**Adjusting biaxial strain in the (0001) plane to reach a chosen band gap in Si3SnO8 (P3)**

Which biaxial strain in the (0001) plane brings the band gap of Si3SnO8 (P3) to 3.385 eV, within 0.004 eV? Calculations with PBEsol, done in VASP, settle this. Calculations can be done at -3, -1.5, 0, +1.5 and +3 % and at no other setting.

First run at 0 %. Result: 3.408 eV.

Above the target. One point gives no direction. Second run at +3 %: 3.341 eV.

A linear estimate from the last two runs gives about +1.0 %. The run is made at +1.5 %, the nearest setting. Result: 3.387 eV.

The result is close enough to the target. No further run is needed.